The aim is to find, among 9 crystals of space group P4/nmm, a crystal whose effective hole mass equals 1.00 mₑ to within 0.02 mₑ. Candidates are evaluated successively by LDA calculations with GPAW.

Previously calculated values of the minimum direct gap are available for all candidates and are reported in the table that follows.

\begin{tabular}{lr}
\hline
candidate & minimum direct gap (eV) \\
\hline
BaAgSF & 1.41 \\
BaAgTeF & 1.53 \\
BaCuSF & 1.44 \\
SrAgTeF & 1.33 \\
LiBeAs & 1.30 \\
BaCuTeF & 0.77 \\
BiIO & 1.77 \\
BiBrO & 2.23 \\
PbO & 2.21 \\
\hline
\end{tabular}

Within crystals of space group P4/nmm, a larger minimum direct gap has mostly been found together with a larger effective hole mass in previous results, and this observation informs which candidate is examined next. We begin with PbO, for which the effective hole mass comes out as 2.40 mₑ. The value lies above the target. The next candidate, LiBeAs, has a smaller minimum direct gap of 1.30 eV and gives 0.28 mₑ. The linear estimate based on the preceding two results gives a minimum direct gap of roughly 1.61 eV. We therefore calculate BaAgTeF (1.53 eV), the closest remaining candidate, and obtain 0.42 mₑ. This result is too low, so a crystal with a larger minimum direct gap is chosen next: BiIO, with a minimum direct gap of 1.77 eV. It gives 0.58 mₑ. Based on the results obtained so far and the rule guiding the search, the desired crystal would be expected to have a minimum direct gap between 1.77 eV and 2.21 eV. None of the remaining candidates falls within this interval, so the search concludes without a match after four runs. The closest result was that of BiIO, at 0.58 mₑ.